## Screening crystals of three elements by maximum zone-centre phonon frequency without LO shift

The question is which of 16 crystals of three elements has a maximum zone-centre phonon frequency without LO shift of 301 cm⁻¹, within 20 cm⁻¹. The maximum zone-centre phonon frequency without LO shift is calculated with PET-OMat-S in UPET 0.3.1, one candidate at a time. The volume per atom for each candidate, from earlier calculations:

```
candidate   structure  volume per atom (Å³)
FeCo3B2          Fmm2                   8.8
Lu2Fe3Si5        Ibam                  14.3
KHgBr3            R3c                  34.5
NaSrP          P4/nmm                  33.3
Co2Ni3Si10       Immm                  13.0
TaNbP2             C2                  16.0
In3AsP2         P-4m2                  27.5
AlSbN2         Pmc2_1                  16.8
WMo2N3       P6_3/mmc                  10.1
AlNi2Mo       Heusler                  12.9
Mn3Co3Sn2       P-4m2                  14.0
Co2Sn3Pb         Fmm2                  19.3
NiPt2Re        P4/mmm                  14.3
Nb3VB4             Pm                  11.0
ZrVO4              Pc                  11.1
InNi6Bi          Pmm2                  13.5
```

Among crystals of three elements, a larger volume per atom has mostly gone with a lower maximum zone-centre phonon frequency without LO shift in earlier results. That guided the choice here.

1. First candidate: AlSbN2, giving 752 cm⁻¹.
2. The value is too high, so a larger volume per atom is needed. KHgBr3, at 34.5 Å³, gives 145 cm⁻¹.
3. A straight line through the last two results puts the target at a volume per atom of about 30.0 Å³. Of those left, In3AsP2 comes nearest (27.5 Å³), and it gives 307 cm⁻¹.

This is the crystal in question. The search is finished after three runs.